Among 12 crystals of four elements, one with a maximum zone-centre phonon frequency without LO shift of 582.00 cm⁻¹ (tolerance 20.00 cm⁻¹) is sought. Each candidate is calculated in turn at the SevenNet-l3i5 level in SevenNet.

The table below gives the mean atomic mass for each candidate.

```json
[
  {"candidate": "Zr3Hf3Ti2O16 (C2)", "mean atomic mass (u)": 48.37},
  {"candidate": "Ni6Ir2Si3Ge (Pm)", "mean atomic mass (u)": 74.46},
  {"candidate": "BaSrZnP2 (Cmc2_1)", "mean atomic mass (u)": 70.46},
  {"candidate": "InPd6BBi (P-6)", "mean atomic mass (u)": 108.13},
  {"candidate": "Ni3Pt2RuSi3 (Amm2)", "mean atomic mass (u)": 83.51},
  {"candidate": "SrSn2PbO6 (P-6m2)", "mean atomic mass (u)": 62.82},
  {"candidate": "Al2Ga2GeO8 (Cm)", "mean atomic mass (u)": 30.31},
  {"candidate": "Ba2Sr2P2O (I4/mmm)", "mean atomic mass (u)": 75.41},
  {"candidate": "CsLuTi2O6 (Amm2)", "mean atomic mass (u)": 49.96},
  {"candidate": "Al3InSb2As2 (Pmm2)", "mean atomic mass (u)": 73.64},
  {"candidate": "CuAgAs2S2 (Pmn2_1)", "mean atomic mass (u)": 64.23},
  {"candidate": "CaMg2HgSe4 (R3m)", "mean atomic mass (u)": 75.65}
]
```

Earlier results for crystals of four elements show that those with a higher mean atomic mass mostly have a lower maximum zone-centre phonon frequency without LO shift. This guides the choice of candidates. Al3InSb2As2 is calculated first and gives 328.98 cm⁻¹. The result falls short of the target. The next candidate has a lower mean atomic mass: Zr3Hf3Ti2O16 (48.37 u), which gives 755.90 cm⁻¹. A straight line through the last two results puts the target at a mean atomic mass of about 58.66 u. Of the remaining candidates, SrSn2PbO6 comes nearest (62.82 u), and it gives 580.51 cm⁻¹. This meets the target of 582.00 cm⁻¹, so the search ends with this crystal after three runs.